Objective: the strain along [111] under uniaxial stress at which Al3Co (Cu3Au type) has a volume per atom of 13.38 Å³, to within 0.01 Å³. Method: PBEsol as implemented in VASP 6.6.1. Calculations are available only at the following settings: -2.4, -1.2, 0, +1.2 and +2.4 %.

The search starts at -1.2 %, giving 13.25 Å³. The result so far is too low. Given that stretching a crystal usually gives it more volume, +1.2 % is chosen next and yields 13.39 Å³. With this result inside the tolerance, the search concludes after two runs. By interpolation, the setting for a value of exactly 13.38 Å³ is approximately +1.03 %.